The question is at which pressure the lattice parameter c of BaSnSO2 (P4/mmm) reaches 4.84 Å, within 0.01 Å. We answer it with r2SCAN calculations in VASP. We can only run the calculation at a fixed set of settings, namely 0, 2, 4 and 8 GPa.

The first run, at 0 GPa, gives 4.98 Å. The current value is too high. It is known that pressure usually shortens the lattice parameters. Following that, the next setting is 2 GPa, with a result of 4.94 Å.

A linear estimate from the last two points puts the target near 7.0 GPa. So we go to 8 GPa, the closest available setting, and get 4.84 Å. This result is within the tolerance, which ends the search.